# Adjusting the volume per atom of Si2Ge2SnC (Imm2) by strain along [010] under uniaxial stress

The question for Si2Ge2SnC (Imm2) is at which strain along [010] under uniaxial stress its volume per atom reaches 19.16 Å³, within 0.01 Å³. We answer it with PET-OMAD-S calculations in UPET. It is worth keeping in mind that the runs are limited to a fixed set of settings, namely 0, +0.8, +1.6 and +2.4 %.

The first run, at 0 %, gives 18.94 Å³.

As stretching a crystal usually gives it more volume, and the present value is too low, the search moves towards +0.8 %. With this setting we obtain 19.01 Å³.

The linear estimate from the last two runs is about +2.51 %. The nearest available setting is +2.4 %, and there the value is 19.16 Å³.

This result is close enough to the target of 19.16 Å³, and the search stops after three runs.